### Tuning the band gap of K2BrCl (P4/mmm) through the biaxial strain in the (001) plane

For K2BrCl (P4/mmm), the biaxial strain in the (001) plane is to be found at which the band gap comes to 7.447 eV, with a tolerance of 0.007 eV. The runs are done with G0W0@PBE in ABINIT. All structures had been relaxed beforehand, with PBEsol. Only the settings -1, 0, +1 and +2 % can be used for the runs.

A starting run at 0 % yields 7.430 eV. The value is too low. Since the direction is not yet known, +2 % is tried next, and 7.360 eV is obtained.

The search is turned around to -1 %, on the other side. This gives 7.466 eV. A setting that meets the tolerance was not found. The results at -1 % and 0 %, which are neighbours among the available settings, lie on either side of 7.447 eV, and the one at 0 % is closest, with 7.430 eV. By linear interpolation, 7.447 eV would be reached at about -0.5 %.

The runs are summarised below in the order in which they were made.

\begin{tabular}{lr}
\hline
strain (\%) & band gap (eV) \\
\hline
0 & 7.430 \\
2 & 7.360 \\
-1 & 7.466 \\
\hline
\end{tabular}